The search covers 10 films with (0001) faces, with a target ionisation energy of 6.8 eV and a tolerance of 0.1 eV. The ionisation energy of one candidate at a time is calculated with PBE in CP2K 2026.2.

Previously calculated values of band gap are as follows.

| candidate | crystal structure | film | band gap (eV) |
|---|---|---|---|
| Rh4Ir2S9(0001) | – | 8 Å, Ir at the surface | 0.16 |
| AlN(0001) | P6_3/mmc | 6.3 Å | 3.42 |
| Rh2O3(0001) | R-3c | 9.4 Å | 0.42 |
| LiTaO3(0001) | R-3 | 19.3 Å | 4.53 |
| Al2Rh4S9(0001) | – | 8 Å, Al at the surface | 0.82 |
| LuF3(0001) | P-3c1 | 3.4 Å | 5.85 |
| ScAl2GaO6(0001) | – | 9 Å, Sc at the surface | 2.70 |
| Al2O3(0001) | R-3c | 8.8 Å | 4.80 |
| YAl2GaO6(0001) | – | 9 Å, Y at the surface | 1.47 |
| Si3N4(0001) | P6_3/m | 5.8 Å | 2.42 |

The choice of candidates follows a trend seen in earlier results for films with (0001) faces, where a larger band gap mostly goes with a higher ionisation energy.

The calculation for Rh4Ir2S9(0001), chosen first, gives an ionisation energy of 5.2 eV.

This is below the target, so the next candidate has a larger band gap: Si3N4(0001), with a band gap of 2.42 eV. It gives 6.2 eV.

A linear estimate based on the last two results points to a band gap of about 3.78 eV, and AlN(0001), the nearest remaining candidate at 3.42 eV, yields 5.5 eV.

The result of AlN(0001) did not follow the working rule and moved away from the target. Other factors besides the band gap are involved, and further candidates are calculated. Since the value falls short of the target, a crystal with a larger band gap is chosen next. This is LiTaO3(0001), at 4.53 eV, which gives 6.9 eV.

This lies inside the tolerance, which identifies this crystal as the one sought.